**Finding the right strain along [0001] under uniaxial stress for a target band gap in BaTiO3 (R3m)**

For BaTiO3 (R3m), I searched for the strain along [0001] under uniaxial stress that sets its band gap to 3.010 eV, within 0.010 eV, using r2SCAN in Quantum ESPRESSO 7.5. The geometries were relaxed beforehand, using PBE. Only the following settings could be computed: -2, -1, 0, +1 and +2 %.

My first run, at 0 %, gives 3.078 eV. That is too high, and one run does not tell me which way to go, so I tried -2 % next. It gives 2.932 eV.

Fitting a straight line to the last two runs points to about -0.9 %. The nearest setting, -1 %, gives 3.006 eV. That is close enough to the target of 3.010 eV, so the search ends after three runs.